Among 10 crystals of space group Cm, which one has a formation energy of -1.596 eV/atom, within 0.060 eV/atom? PBEsol calculations in VASP are run for one candidate at a time. The table below gives the mean nearest-neighbour distance of every candidate. These values come from earlier calculations.

\begin{tabular}{lr}
\hline
candidate & mean nearest-neighbour distance (Å) \\
\hline
ZnHg3Te4 & 2.73 \\
Ti2FeSeO3 & 2.02 \\
HfNbN2 & 2.20 \\
ZrHfMo2N4 & 2.17 \\
Ta2NbPO10 & 1.78 \\
Al2Ga3BN6 & 1.80 \\
Y3Al5N8 & 1.96 \\
Pt8Si5Ge3 & 2.43 \\
Zn6TeSe3S2 & 2.39 \\
ZrSnPb2Se6 & 2.60 \\
\hline
\end{tabular}

For crystals of space group Cm, mean nearest-neighbour distance and formation energy mostly rise together: a larger mean nearest-neighbour distance, a higher formation energy. This guides which candidate comes next.

1. The first candidate is ZnHg3Te4. Its formation energy is -0.190 eV/atom.
2. Too high. Next is a crystal with a smaller mean nearest-neighbour distance, HfNbN2 at 2.20 Å. Result: -1.620 eV/atom.

This crystal meets the target. Done.